Which strain along [0001] under uniaxial stress brings the volume per atom of Sc2GaIn2N5 (R3m) to 11.57 Å³, within 0.01 Å³? Calculations with PBEsol, done in the unnamed code, settle this. The choice of setting is limited to 0, +1, +2 and +3 %.

Start at +1 %. The run gives 11.42 Å³. Result so far: too low. From physics, stretching a crystal usually gives it more volume. The search therefore continues with +2 %, which gives 11.49 Å³. A linear estimate from the last two runs gives about +3.1 %. The run is made at +3 %, the nearest setting. Result: 11.57 Å³. This matches 11.57 Å³ within the tolerance. The search stops after three runs.

The runs are collected in the table below. The order is that of execution.

| strain (%) | volume per atom (Å³) |
|---|---|
| 1 | 11.42 |
| 2 | 11.49 |
| 3 | 11.57 |